## Finding the pressure that gives BaSrTiSnO6 (Pmmm) a desired density

The question here is at which pressure the density of BaSrTiSnO6 (Pmmm) reaches 6.27 g/cm³, within 0.02 g/cm³. Calculations with PET-OMat-S+D3(BJ) in UPET 0.3.1 are used to answer it. Calculations are available only at the following settings: 0, 2.5, 5 and 7.5 GPa.

Starting at 0 GPa, the result is 6.12 g/cm³. The value so far is too low. Since pressure raises the density, the next setting to try is 2.5 GPa, which gives 6.21 g/cm³. A linear estimate from the last two points puts the target near 4.2 GPa, so we run at 5 GPa, the closest setting, and obtain 6.30 g/cm³. Between 2.5 GPa and 5 GPa the result passes through 6.27 g/cm³, but no available setting lies close enough to it. The best we can offer is 5 GPa, which gives 6.30 g/cm³. If the results change linearly between the two settings, the target would be met at about 4.2 GPa.

The following table gathers the runs described in this section, arranged in the order in which they were performed.

| pressure (GPa) | density (g/cm³) |
|---|---|
| 0 | 6.12 |
| 2.5 | 6.21 |
| 5 | 6.30 |